The task is to identify, among 9 crystals that contain sulfur, a crystal whose refractive index equals 2.47 within 0.03. Calculations are performed with PBE+D3(BJ) in Quantum ESPRESSO for one candidate at a time.

The starting point is the minimum direct gap of the candidates, taken from earlier calculations and given in the following table.

<table>
<tr><th>candidate</th><th>structure</th><th>minimum direct gap (eV)</th></tr>
<tr><td>AlPS4</td><td>I222</td><td>2.539</td></tr>
<tr><td>GaSBr</td><td>Pmmn</td><td>1.478</td></tr>
<tr><td>Al4SeS3</td><td>P3m1</td><td>2.373</td></tr>
<tr><td>MgS</td><td>rock salt</td><td>3.954</td></tr>
<tr><td>Al4TeSe2S</td><td>P3m1</td><td>1.332</td></tr>
<tr><td>Rb2S</td><td>antifluorite</td><td>2.470</td></tr>
<tr><td>BiSBr</td><td>Pnma</td><td>1.957</td></tr>
<tr><td>Al2SeS</td><td>P-6m2</td><td>2.346</td></tr>
<tr><td>SbSBr</td><td>Pnma</td><td>1.808</td></tr>
</table>

Among crystals that contain sulfur, a larger minimum direct gap has in earlier results mostly gone together with a lower refractive index. The search uses this to decide which candidate to try.

For AlPS4, with which the search opens, the result is 2.11.

This is too low, so the next candidate should have a smaller minimum direct gap. We choose SbSBr, whose minimum direct gap is 1.808 eV, and obtain 2.96.

By a straight line through the last two results, the target lies near a minimum direct gap of 2.229 eV. Al2SeS comes closest among the rest (2.346 eV) and gives 2.52.

From the last two results on a straight line, the target lies at about 2.407 eV in minimum direct gap. The run on Al4SeS3 (2.373 eV) gives 2.49.

That agrees with the target of 2.47 closely enough, so this is the crystal in question, and the search stops.